Question: which of 8 crystals that contain arsenic has a formation energy of -0.53 eV/atom, within 0.02 eV/atom? Method: PBE in GPAW 26.7.0, one candidate per run. Known values of mean atomic mass for the candidates:

```
candidate           mean atomic mass (u)
CaFe2AsP (I4mm)                       52
Ta2AsP (Cm)                          117
Al4SbAs2P (Amm2)                      51
Li2TiCoAs2 (P-4m2)                    45
NbAsO4 (Pnna)                         39
TiAlPdAs (Pmn2_1)                     64
Al2GaSbAs2 (P3m1)                     66
InTlAsI (Fmmm)                       130
```

The choice is guided by earlier results for crystals that contain arsenic. In these, a higher mean atomic mass mostly comes with a higher formation energy. First candidate: Li2TiCoAs2, with a formation energy of -0.66 eV/atom. Too low. CaFe2AsP is chosen next for its higher mean atomic mass of 52 u. The result is -0.67 eV/atom. The result for CaFe2AsP moved away from the target, against the rule of thumb. The mean atomic mass is not all that counts. As the value is too low, TiAlPdAs is calculated next, its mean atomic mass being higher at 64 u. The result is -0.52 eV/atom. The crystal meets the target. No further candidates are needed.